The runs below search for the pressure that gives Co3RuSi8 (Cmmm) a lattice parameter c of 3.73 Å, allowing 0.01 Å either way. They were done with PBEsol in VASP. Within this data set, results can only be looked up at 0, 4, 8 and 12 GPa.

The first setting tried is 0 GPa, and the result is 3.78 Å. At this point the value is too high. The search continues on the side given by the fact that pressure usually shortens the lattice parameters, which leads to 4 GPa and a result of 3.76 Å. Moving further in the same direction, the run at 12 GPa gives 3.71 Å. Drawing a straight line through the last two results puts the target near 8.8 GPa. The closest setting that can be used is 8 GPa, and it gives 3.73 Å. The target is met at 8 GPa, with a result of 3.73 Å. This took four runs.